**Finding the pressure at which ZrSiC2 (R3m) reaches a chosen lattice parameter a**

The aim here is a lattice parameter a of 3.164 Å for ZrSiC2 (R3m), accurate to 0.006 Å, and the setting to vary is the pressure. All runs use PBEsol in GPAW. The calculations are limited to a fixed set of settings, namely 0, 5, 10 and 20 GPa, and no values in between are available.

The first calculation is done at 10 GPa. It gives 3.220 Å.

The value so far is too high. Since pressure usually shortens the lattice parameters, the next setting should lie on the side this indicates, and so we take 20 GPa, which gives 3.166 Å.

With this the target of 3.164 Å is reached within the tolerance, and the search ends after two runs.